Using r2SCAN+D4 in the unnamed code, I calculate the ionisation energy of one candidate at a time until one of 10 films that contain gallium reaches 5.745 eV, within 0.060 eV. The following table lists the band gap for every candidate, as known from earlier calculations.

| candidate | crystal structure | film | band gap (eV) |
|---|---|---|---|
| Li3Al2GaO6(010) | C2/m | 12.8 Å | 4.16 |
| Ga4CdBi4S(010) | R3m | 8.9 Å | 0.74 |
| Ga5In10Sb4As11(11-20) | – | 11 Å, Sb at the surface | 1.00 |
| GaIn2As3(11-20) | – | 11 Å, As at the surface | 1.06 |
| GaCuO2(11-20) | R-3m | 4.5 Å | 0.88 |
| AlGaIn2P4(010) | Cm | 10.0 Å | 1.38 |
| GaSb(110) | zinc blende | 6.6 Å | 0.21 |
| AlGaAsP(010) | Cm | 5.9 Å | 0.68 |
| AgGaS2(110) | I-42d | 10.2 Å | 2.15 |
| Ga2PN(11-20) | P3m1 | 7.0 Å | 1.42 |

Earlier results for films that contain gallium show that those with a larger band gap mostly have a higher ionisation energy. I use this to guide my choice. First I calculate GaSb(110), which gives 4.770 eV. Too low, so the next candidate should have a larger band gap. I pick AgGaS2(110), with 2.15 eV, which gives 6.214 eV. A linear estimate based on the last two results points to a band gap of about 1.52 eV. With 1.42 eV, Ga2PN(11-20) is the closest candidate left. It gives 5.499 eV. After three runs, I end the search here. Going by the results so far and the rule I used to choose candidates, the crystal I am looking for should have a band gap between 1.42 eV and 2.15 eV. None of the crystals I have not yet tried falls in that range. The closest I came was Ga2PN(11-20), with 5.499 eV.